For Cd2SiSnP4 (I-4), I searched for the biaxial strain in the (110) plane that gives a strain normal to the plane of 1.423 %, within 0.200 %. The runs used PET-OMat-S in UPET. I can only run it at -2.4, -1.2, +1.2 and +2.4 %.

The first run, at −1.2 %, gives 0.829 %.

Right now the value is too low. Since a crystal that is stretched in a plane usually gets thinner across it, I moved to −2.4 %. The value there is 1.790 %. I ran out of settings to try. The target of 1.423 % is bracketed by −2.4 % and −1.2 %, which sit next to each other. Neither result is close enough. The best available is −2.4 %, at 1.790 %. Drawing a straight line between the two results, the target would fall at about −1.9 %.